For NaY2FeO6 (R-3), the strain along [0001] under uniaxial stress is changed until the volume per atom is 12.345 Å³, within 0.030 Å³. All runs are done with PET-OMat-S in UPET 0.3.1. Only the values -1.5, 0, +1.5 and +3 % can be sampled in the calculations.

A first run at -1.5 % yields 12.161 Å³. The value so far is too low. We know that stretching a crystal usually gives it more volume. The next run therefore used +1.5 %. It gave 12.497 Å³. From a straight line through the last two points, the target lies at about +0.1 %. The run at 0 % gives 12.325 Å³. This result lies close enough to the target of 12.345 Å³. The search stops after three runs.